# Which of the crystals that contain silicon has the wanted formation energy

The target is a formation energy of -2.3856 eV/atom, within 0.0300 eV/atom. There are 10 crystals that contain silicon to choose from. Candidates are calculated one by one, using PBEsol in VASP. Earlier calculations give the volume per atom of each candidate. The table lists them.

```
candidate,structure,volume per atom (Å³)
TiNiSi,half-Heusler,14.0
Pd2SiGe,C222,15.1
Hf2Mo3SiCN3,Imm2,12.5
Zr4Si3Ge,P2/m,17.9
Li4Ti2SiPbO10,P-4m2,11.2
Si5Sn,P3m1,22.2
ZnAg2SiTe4,I-4,29.0
NiMoSi,half-Heusler,14.2
TiSi,rock salt,16.0
Co3PdSi4,R3,11.4
```

Earlier results for crystals that contain silicon show a trend. Those with a larger volume per atom mostly have a higher formation energy. This guides the choice. Start with Hf2Mo3SiCN3. The calculation gives -0.6931 eV/atom. This lies above the target. A smaller volume per atom should help. Li4Ti2SiPbO10 is taken next, with a volume per atom of 11.2 Å³. The result is -2.3890 eV/atom. The search ends here. This crystal is the one sought.